## Setting the mean nearest-neighbour distance of ZnSnO3 (R3m) by varying the biaxial strain in the (0001) plane

The question is this. At which biaxial strain in the (0001) plane does the mean nearest-neighbour distance of ZnSnO3 (R3m) reach 2.0417 Å, within 0.0009 Å? Calculations with r2SCAN+rVV10 in VASP 6.6.1 will answer it. Only the settings -1.2, 0, +1.2 and +2.4 % can be computed. Values between them are not available.

The first run, at 0 %, gives 2.0285 Å. So far the result is too low. It is known that stretching a crystal usually moves its atoms apart. The search therefore moves to +1.2 %. The value there is 2.0372 Å. The last step went the right way, but not far enough. The next run is at +2.4 %, further on. It gives 2.0411 Å. This is within the tolerance. No further run is needed.